We want the biaxial strain in the (001) plane at which TaO2 (rutile) has a volume per atom of 11.948 Å³. A deviation of up to 0.009 Å³ is acceptable. The calculations use PBE in VASP 6.6.1. Only the settings -0.5, 0, +0.5 and +1 % are open to us.

We begin at 0 %. The result is 12.001 Å³. At this point the value is too high. A known fact helps here: stretching a crystal usually gives it more volume. It points the search toward -0.5 %. The value for -0.5 % is 11.943 Å³. This meets the target within the tolerance. The search took two runs. An interpolation between runs places exactly 11.948 Å³ at about -0.457 %.